For W (bcc), the biaxial strain in the (111) plane was sought at which the calculated strain normal to the plane equals 1.801 % within 0.200 %. All runs used EAM in LAMMPS. Runs are restricted to -2, -1, +1 and +2 %.

At +1 %, the initial value is -0.719 %. It is known that a crystal that is stretched in a plane usually gets thinner across it. With the current value too low, -2 % is chosen next and yields 1.782 %. That is close enough to 1.801 %, and the search concludes after two runs.